# Searching among crystals of three elements for a chosen elastic constant C33

Among 10 crystals of three elements, the aim is one with an elastic constant C33 of 276.72 GPa, give or take 20.00 GPa. The elastic constant C33 is calculated with PET-MAD-S 1.6 in UPET for one candidate after another. Earlier calculations already give the volume per atom of each candidate, as the table shows.

| candidate | volume per atom (Å³) |
|---|---|
| TiMoC (I-4m2) | 12.86 |
| Y3Si2F (P-4m2) | 23.65 |
| WSiGe (I4mm) | 14.18 |
| TaPdGe (P4/nmm) | 16.70 |
| InAgO2 (R-3m) | 14.74 |
| HfWC2 (P4/mmm) | 11.15 |
| GaInS3 (R-3) | 20.15 |
| TaNb4N5 (I4/m) | 10.86 |
| GaIn5P6 (P3m1) | 24.81 |
| CdPbTe2 (P3m1) | 40.87 |

Among crystals of three elements, a larger volume per atom has mostly gone together with a lower elastic constant C33 in earlier results, and that pattern guides the search. Starting with TaNb4N5, the calculation gives 626.04 GPa. Since the value is above the target, GaIn5P6 follows, its volume per atom of 24.81 Å³ being larger. It returns 140.41 GPa. The last two points suggest, along a straight line, a volume per atom near 20.89 Å³. Among those left, GaInS3 is closest at 20.15 Å³, and its result is 138.89 GPa. That result for GaInS3 does not fit the rule of thumb, showing that more than volume per atom is at play. More candidates remain to be tried. To bring the value up, a crystal with a smaller volume per atom is chosen: InAgO2, at 14.74 Å³. It gives 296.38 GPa. This crystal fits, and the search ends here.